At what strain along [111] under uniaxial stress does the maximum lasting d-shell moment of CrRh3 (Cu3Au type) reach 2.063 μB, within 0.010 μB? We answer this with PBEsol+DMFT calculations in w2dynamics 1.1.5 on the bands of Quantum ESPRESSO 7.5. All structures used here were relaxed beforehand with r2SCAN. DMFT describes the paramagnet at 600 K. Runs are limited to 0, +1.2, +2.4 and +3.6 %, and no intermediate settings are available.

We begin at 0 %, which gives 1.977 μB.
A value that is too low at the outermost setting leaves only one direction for the search. The next run therefore used +2.4 %, and the value obtained was 2.150 μB.
The last two results define a straight line that meets the target at about +1.2 %. At +1.2 %, the nearest setting available, the value is 2.060 μB.
The result is within the tolerance of the target value, so no further runs are needed.